For HfZnP2 (R3m), we search for the pressure that gives a density of 5.66 g/cm³ within 0.02 g/cm³. The calculations use PBE in GPAW. The available settings are 0, 1, 2 and 4 GPa, and no others.

We start at 0 GPa and obtain 5.51 g/cm³. The current result is too low. It is known that pressure raises the density. The search accordingly steps to 1 GPa, where the value becomes 5.59 g/cm³. A straight line through the last two runs reaches the target at about 1.9 GPa. The nearest available setting is 2 GPa, and it gives 5.67 g/cm³. The run at 2 GPa gives 5.67 g/cm³, which meets the target of 5.66 g/cm³. The search takes three runs.

For reference, the table below collects every run from the preceding paragraphs in chronological order.

| pressure (GPa) | density (g/cm³) |
|---|---|
| 0 | 5.51 |
| 1 | 5.59 |
| 2 | 5.67 |